SiO2 (rutile): basal-plane lattice thermal conductivity at 300 K controlled by biaxial strain in the (001) plane

The target is a basal-plane lattice thermal conductivity at 300 K of 88.06 W/(m K) for SiO2 (rutile), to within 3.00 W/(m K). The setting varied is biaxial strain in the (001) plane, and each run uses PET-OMat-S in UPET 0.3.1. Of all possible settings, only -3, -1.5, 0, +1.5 and +3 % are covered by calculations.

At 0 %, the starting point, the result is 51.46 W/(m K). Since one run cannot show the direction, a second is made at +3 % after this low value. It returns 23.95 W/(m K). A straight line through the last two runs reaches the target at about −4.0 %. The nearest available setting is −3 %, which gives 87.62 W/(m K). The search is complete after three runs, since the result lies within the tolerance.